The question: at which pressure does the mean nearest-neighbour distance of Li (bcc) reach 2.9107 Å, within 0.0100 Å? We answer it with r2SCAN calculations in the unnamed code. Runs are possible only at 0, 0.5, 1 and 2 GPa.

Starting at 0 GPa gives 3.0105 Å. So far the value is too high. Physics helps here: pressure usually brings the atoms closer together. The next run therefore uses 0.5 GPa and gives 2.9745 Å. The linear estimate from the last two runs is about 1.39 GPa. We take 1 GPa, the closest available setting. The result is 2.9426 Å. That moved toward the target but did not reach it. We continue to 2 GPa, which gives 2.8880 Å. No setting meets the target. 1 GPa and 2 GPa are neighbours, and 2.9107 Å lies between their results. Neither result is within the tolerance. The closest is 2 GPa, with 2.8880 Å. A straight line between the two results reaches 2.9107 Å at about 1.58 GPa.